## Search over biaxial strain in the (001) plane for a chosen minimum direct gap of SiGeN2O (Cc)

At which biaxial strain in the (001) plane does the minimum direct gap of SiGeN2O (Cc) come to 3.597 eV, within 0.010 eV? This was answered with optB88-vdW calculations in CP2K 2026.2. All structures were taken from prior relaxations with PBEsol. Runs were possible only at 0, +0.5, +1 and +1.5 %.

Run 1 was made at 0 % and gave 3.860 eV. Since the opening run sat at the edge of the available settings and came out too high, only one direction was left to search. +0.5 % followed and returned 3.775 eV. A linear estimate from the last two runs put the target near +1.55 %. The run at +1.5 %, the closest setting available, gave 3.601 eV. That met the target of 3.597 eV within the tolerance, which closed the search.